Calculations with PBE in VASP are used to find the pressure at which CdC6 (P6/mmm) has a mean nearest-neighbour distance of 1.6861 Å, to within 0.0030 Å. At settings other than 0, 1.5, 3, 4.5 and 6 GPa, no runs could be done.

The first run, at 0 GPa, gives 1.8289 Å. Up to this point the value was too high. It is known that pressure usually brings the atoms closer together, so the search moved to 1.5 GPa and obtained 1.7464 Å. A linear estimate from the last two runs puts the target at about 2.6 GPa, so the next run is at 3 GPa, the nearest setting available. It gives 1.7143 Å. From a straight line through the last two runs, the target should be reached near 4.3 GPa. The run at 4.5 GPa, the nearest available setting, gives 1.6915 Å. The last step was in the right direction but too short. Continuing to 6 GPa gives 1.6774 Å. Settings 4.5 GPa and 6 GPa are neighbours, and their results bracket 1.6861 Å. Since neither result falls within the tolerance, no setting was found. The closest result, 1.6915 Å, belongs to 4.5 GPa. A linear estimate places the target at about 5.1 GPa.